Which of 11 crystals of space group C2/c has a minimum direct gap of 6.03 eV, within 0.20 eV? To answer this, the minimum direct gap is calculated with HSE06 in the unnamed code for one candidate after another. From earlier calculations, the mean nearest-neighbour distance is already known for each candidate. The values are as follows.

```
candidate,mean nearest-neighbour distance (Å)
LaBiO4,2.0977
BiO2,2.0951
Sc2InN3,2.2303
Sc2GaN3,2.1718
Ta2O5,1.8871
Sc2AlN3,2.1246
Ta2Se5,2.4213
YTaO4,1.9573
LaNbO4,1.9613
BaTiS4,2.3194
AuSbTe,2.7127
```

In earlier results for crystals of space group C2/c, the mean nearest-neighbour distance and the minimum direct gap mostly move in opposite directions, so that a larger mean nearest-neighbour distance tends to mean a smaller minimum direct gap. The candidates are picked with this in mind. The search begins with AuSbTe. Its minimum direct gap is 0.86 eV. This is too low, so the next candidate has a smaller mean nearest-neighbour distance: YTaO4, whose mean nearest-neighbour distance is 1.9573 Å. It gives 5.91 eV. This is the crystal the search was looking for.